Among 9 crystals with the rock-salt structure, we seek one with a minimum direct gap of 2.20 eV to within 0.09 eV, calculating the minimum direct gap with AM05 in Elk for one candidate at a time. Prior to these calculations, all structures were relaxed using PBEsol.

The candidates and their known values of the mean atomic mass are given in the following table.

| candidate | mean atomic mass (u) |
|---|---|
| RbH | 43.24 |
| TlBr | 142.14 |
| MgSe | 51.64 |
| NaH | 12.00 |
| LiH | 3.97 |
| TlCl | 119.91 |
| NaF | 20.99 |
| KH | 20.05 |
| KI | 83.00 |

Earlier results for crystals with the rock-salt structure indicate that those with a higher mean atomic mass mostly have a smaller minimum direct gap, and this trend guides the choice of candidates.

The initial calculation, for LiH, returns a minimum direct gap of 2.73 eV.

Since the result lies above the target, the next candidate should have a higher mean atomic mass. The choice is NaF (20.99 u), giving 6.34 eV.

Contrary to expectation, NaF takes the result further from the target. The mean atomic mass is thus not all that matters, and the search proceeds. With the value too high, a higher mean atomic mass is sought, and TlBr (142.14 u) is selected. It returns 1.95 eV.

A straight line through the last two results places the target at a mean atomic mass of about 135.24 u. Of the remaining candidates, TlCl (119.91 u) comes closest and gives 2.22 eV.

After four runs, TlCl is found to give 2.22 eV, within tolerance of the target.